A screen of crystals that contain nitrogen for a given density

Target: a density of 3.58 g/cm³ ± 0.30 g/cm³, sought among 12 crystals that contain nitrogen. Each candidate is a separate CHGNet 0.3.0 calculation in the chgnet package. The candidates and their previously known mean atomic mass are listed here.

```
candidate    structure  mean atomic mass (u)
Si3N4            I-43d                 20.04
ScN          rock salt                 29.48
ZrTi3NbN5         I4mm                 39.78
Ga3NO3            R-3m                 38.74
GaIn2Sb2N        I-4m2                 92.81
Hf3Nb2Cr3N8         Pm                 61.83
Zr3CN2            Immm                 52.28
V2W3C2N3            Pm                 71.94
Sc4AlInN6         C2/m                 33.81
Li4HN           I4_1/a                  7.13
InAlN2          Pmn2_1                 42.45
TiTaN2          P4/mmm                 64.21
```

For crystals that contain nitrogen, earlier results link a higher mean atomic mass to a higher density in most cases, so candidates were chosen with this in mind.

A first calculation for ZrTi3NbN5 returns 6.30 g/cm³. As the result exceeds the target, the next candidate has a lower mean atomic mass. Si3N4 (20.04 u) yields 3.41 g/cm³. That matches 3.58 g/cm³ closely enough, so the search stops after two runs.